To find which of 10 crystals of space group P-3m1 reaches a density of 5.54 g/cm³, to within 0.20 g/cm³, the candidates go through vdW-DF-cx calculations in SIESTA one at a time.

We already have the mean atomic mass of each crystal, as listed here.

| candidate | mean atomic mass (u) |
|---|---|
| SnTeSe | 108.43 |
| K2GeF6 | 29.42 |
| BaGa2H2 | 55.76 |
| ScGaCu2O4 | 38.22 |
| RuMo | 98.51 |
| Bi2Se | 165.64 |
| Rb2KCr2AgO8 | 39.28 |
| ReSeS | 99.08 |
| Lu2SeO2 | 92.18 |
| Al6Co2Ni | 37.61 |

The search is guided by earlier results for crystals of space group P-3m1, in which a higher mean atomic mass usually came with a higher density. Calculated first, ScGaCu2O4 yields a density of 5.32 g/cm³. The result lies below the target. We move to a crystal with a higher mean atomic mass, Rb2KCr2AgO8 (39.28 u), and get 3.92 g/cm³. The result for Rb2KCr2AgO8 moved away from the target, against the rule of thumb, so mean atomic mass is not all that counts. The search continues. Since the result is too low, the search turns to BaGa2H2, whose mean atomic mass is higher at 55.76 u. Its result is 5.41 g/cm³. This is the crystal the search was looking for, found after three runs.